In this example we search for a value of the biaxial strain in the (001) plane. At that value, the volume per atom of RbFeF4 (P4/mmm) should be 17.68 Å³, give or take 0.05 Å³. We use PET-OMat-S in UPET 0.3.1 for every run. Keep in mind that only a few settings are available. They are 0, +1, +2 and +3 %.

The first run is at 0 %. It gives 17.02 Å³. The current value is too low. Here the physics helps, since stretching a crystal usually gives it more volume. The next setting is therefore +1 %. It gives 17.28 Å³. Draw a straight line through the last two runs. It reaches the target at about +2.5 %. The nearest available setting is +3 %, which gives 17.82 Å³. One result is above the target and one is below. They come from +1 % and +3 %. So we run at +2 %, between them, and obtain 17.55 Å³. No setting hits the target this time. The neighbours +2 % and +3 % give results on either side of 17.68 Å³. Neither is within the tolerance. The nearer one is +2 %, at 17.55 Å³. If we join the two results with a straight line, it reaches the target at about +2.5 %.